# Finding the strain along [0001] under uniaxial stress at which Y3Sc3InN7 (R3m) reaches a target density

We sought the strain along [0001] under uniaxial stress at which the density of Y3Sc3InN7 (R3m) reaches 5.51 g/cm³, within 0.01 g/cm³, using PET-OMat-S calculations in UPET. Only the settings -1.5, 0, +1.5 and +3 % are accessible in the present set of runs.

We started at +3 %, which gives 5.46 g/cm³. At this stage the result was too low. It is known that stretching a crystal usually lowers its density, so 0 % was chosen next, giving 5.57 g/cm³. Linear estimation from the last two results places the target near +1.6 %, so we ran +1.5 %, which yields 5.51 g/cm³. Since this result is within the tolerance, no further runs were needed. In total, the search took three runs.